Calculations with MACE-MPA-0 in MACE 0.3.16 were used to find the pressure at which the minimum optical phonon frequency of NbP (I4_1md) came to 143.57 cm⁻¹, to within 0.70 cm⁻¹. Runs were available for 0, 2.5, 5 and 7.5 GPa, and only for these.

A first run was made at 0 GPa. It gave 138.70 cm⁻¹. Next came 5 GPa, which gave 147.87 cm⁻¹. It was chosen because the first run, made at an extreme setting, had given a value that was too low, leaving settings on one side only.

A straight line through the last two runs reached the target at about 2.7 GPa. The nearest available setting was 2.5 GPa, which gave 143.35 cm⁻¹. This lay close enough to 143.57 cm⁻¹, and the search was ended after three runs.

Every run mentioned above appears in the table that follows, ordered as it was carried out.

| pressure (GPa) | min. optical phonon at Γ (cm⁻¹) |
|---|---|
| 0 | 138.70 |
| 5 | 147.87 |
| 2.5 | 143.35 |